Among 12 crystals that contain oxygen, one is sought whose minimum direct gap equals 3.56 eV to within 0.20 eV. Calculations with PBE+D3(BJ) in CP2K are made for a single candidate at a time. The geometries used here are not relaxed with the same method as the properties. They come from an earlier relaxation with r2SCAN.

The candidates, with their previously known mean atomic masses, are these:

| candidate | mean atomic mass (u) |
|---|---|
| MgSiO3 (P2_1/c) | 20 |
| CaH2CClO3 (C2/m) | 17 |
| Si2N2O (Cmc2_1) | 20 |
| SiGeSn2O8 (Pmmm) | 39 |
| MgAlInO4 (Imma) | 33 |
| Sr2MgPb2O7 (P-42_1m) | 60 |
| Ca4P2O (I4/mmm) | 34 |
| K2O (antifluorite) | 31 |
| Ag2BiO3 (Pnn2) | 79 |
| Mg2Ge3O8 (C2/m) | 30 |
| In2Ge2O7 (Fd-3m) | 44 |
| Na2H3CO4F (P2_1/m) | 13 |

Earlier results for crystals that contain oxygen show that those with a higher mean atomic mass mostly have a smaller minimum direct gap, and this guides the choice of candidates.

Starting with SiGeSn2O8 gives a minimum direct gap of 1.34 eV.

The result lies below the target. The next choice, Na2H3CO4F, has a lower mean atomic mass of 13 u and gives 5.35 eV.

This is too high, so a crystal with a higher mean atomic mass comes next: Ca4P2O, whose mean atomic mass is 34 u. It gives 1.46 eV.

The value falls short of the target, so the next candidate should have a lower mean atomic mass. CaH2CClO3, at 17 u, gives 3.72 eV.

At 3.72 eV, CaH2CClO3 satisfies the target of 3.56 eV, so the search is complete after four runs.